### Matching a required net spin moment per atom within crystals that contain iron

The task is to find, among 10 crystals that contain iron, one whose net spin moment per atom equals 0.642 μB within 0.030 μB. Each candidate is calculated in turn with VASP at the PBEsol+SOC level. Structural relaxation was carried out in advance with r2SCAN. The density of states near the Fermi level of each candidate is known from earlier calculations and is listed in the following table.

```
candidate      structure  DOS within 0.2 eV of the Fermi level (states/eV per atom)
Ba2Fe2Se2Br2O     I4/mmm                                                      0.525
Fe2PtSn            F-43m                                                      0.608
AlFeAu2O4           R-3m                                                      0.621
AlFeCo2          Heusler                                                      0.305
Fe2IrSn            F-43m                                                      0.638
Fe2RuSn            F-43m                                                      0.674
Fe7Ni2             P-31m                                                      0.941
FeSn              P6/mmm                                                      0.836
SrYFe2O5          P4/mmm                                                      0.431
CaFeSbF           P4/nmm                                                      0.291
```

In earlier results for crystals that contain iron, the density of states near the Fermi level and the net spin moment per atom mostly rise together: a higher density of states near the Fermi level is accompanied by a larger net spin moment per atom. The choice of candidates follows this trend.

1. Starting with Fe7Ni2, the result is 2.166 μB.
2. Too high a value calls for a lower density of states near the Fermi level, and CaFeSbF, with 0.291 states/eV per atom, is calculated next, yielding 0.626 μB.

The crystal looked for is thus identified, its result matching the target of 0.642 μB.